The aim is to find the pressure at which ZnSiP2 (chalcopyrite) has a band gap of 0.49 eV, within 0.06 eV. Each run is a PBE calculation in the unnamed plane-wave code. Only -2, -1, 0, 1.8, 4.2, 9, 18, 30, 45 and 60 GPa are possible as settings for the runs.

At 0 GPa, the first value is 1.36 eV.

The value is too high. With only one run the direction is unknown, so the next run is at -1 GPa. It gives 1.38 eV.

A straight line through the last two points crosses the target at about 43.5 GPa. Of the available settings, 45 GPa is nearest. It gives 0.52 eV.

This is within the tolerance, and the search ends after three runs.